Which of these 11 crystals that contain tellurium has a transverse speed of sound of 2.6 km/s, within 0.1 km/s? The transverse speed of sound is calculated with Stillinger-Weber in LAMMPS, one candidate at a time. The table below gives the known mean atomic mass of each candidate.

| candidate | mean atomic mass (u) |
|---|---|
| Zn3CdTeSeS2 (Cm) | 72.4 |
| Cd4Te3Se (P-43m) | 113.9 |
| Cd5TeSe4 (I-4m2) | 100.6 |
| Cd3Hg2Te5 (R3m) | 137.6 |
| Cd5TeS4 (R3m) | 81.8 |
| Zn5HgTe6 (Pm) | 107.8 |
| ZnCd2Hg3Te3Se3 (Cm) | 126.0 |
| Cd2TeS (P-4m2) | 96.1 |
| Hg4Te2SeS (P3m1) | 146.1 |
| Cd8TeSe4S3 (R3m) | 89.9 |
| Zn3CdTe2SeS (P3m1) | 84.3 |

In earlier results for crystals that contain tellurium, the ones with a higher mean atomic mass have mostly had a lower transverse speed of sound. We use this to pick the next candidate.

A first calculation for Hg4Te2SeS gives a transverse speed of sound of 1.4 km/s. The result is below the target, so the next candidate should have a lower mean atomic mass. Cd5TeS4, with 81.8 u, comes out at 2.6 km/s. That matches the target of 2.6 km/s, so the search ends here.